**Which of the crystals that contain sulfur has the wanted effective electron mass**

There are 8 crystals that contain sulfur to choose from. We look for one with an effective electron mass of 0.12 mₑ, within 0.01 mₑ, calculating one candidate at a time with PW91 in FLEUR. Before these calculations, the structures were relaxed with PBE. Earlier calculations give the minimum direct gap of every candidate. These values are collected in the following table.

```json
[
  {"candidate": "SrLi4S2Br2 (P4/mmm)", "minimum direct gap (eV)": 2.67},
  {"candidate": "Zn3HgS4 (P3m1)", "minimum direct gap (eV)": 0.77},
  {"candidate": "KSbS2 (R-3m)", "minimum direct gap (eV)": 1.40},
  {"candidate": "Cd2TeS (P-4m2)", "minimum direct gap (eV)": 0.42},
  {"candidate": "Pb2SeS (Pmm2)", "minimum direct gap (eV)": 0.46},
  {"candidate": "CdPbSeS (P3m1)", "minimum direct gap (eV)": 1.44},
  {"candidate": "BeCd2SeS2 (P3m1)", "minimum direct gap (eV)": 1.46},
  {"candidate": "CaCdSeS (Pmm2)", "minimum direct gap (eV)": 1.75}
]
```

The choice is guided by a trend seen in earlier results for crystals that contain sulfur. In these, the effective electron mass is mostly larger where the minimum direct gap is larger. A first calculation for Cd2TeS gives an effective electron mass of 0.06 mₑ. The next candidate, Zn3HgS4, has a larger minimum direct gap of 0.77 eV, since the last result was too low. It gives 0.12 mₑ. With this result the target is met within the tolerance. This crystal is the answer, and the search took two runs.